### Control of the density of NbP (I4_1md) by way of the pressure

At which pressure does the density of NbP (I4_1md) reach 6.919 g/cm³, within 0.010 g/cm³? Calculations with PET-OMAD-S+D3(BJ) in UPET 0.3.1 are used to find out. The accessible settings are limited to 0, 2, 4 and 6 GPa.

At 0 GPa, the starting point, the result is 6.843 g/cm³. The current result is too low, and pressure raises the density. This points to 4 GPa as the next setting. The run there gives 6.982 g/cm³. The last two runs, joined by a straight line, meet the target near 2.2 GPa. Of the available settings, 2 GPa is closest. It gives 6.914 g/cm³. The search ends here, after three runs. The result is within the tolerance.